At which share of Se replaced by S does SrSe (rock salt) reach a density of 4.2 g/cm³, within 0.1 g/cm³? This is answered with PBEsol calculations in VASP. Only the settings 0, 25, 50, 75 and 100 % are available for calculation.

At 0 %, the first run yields 4.6 g/cm³.

A value that is too high at the end of the range leaves only one direction open. This was the case for the first run. The next run used 50 %. The calculation gave 4.2 g/cm³. The deviation from 4.2 g/cm³ is within the tolerance. In total, the search took two runs.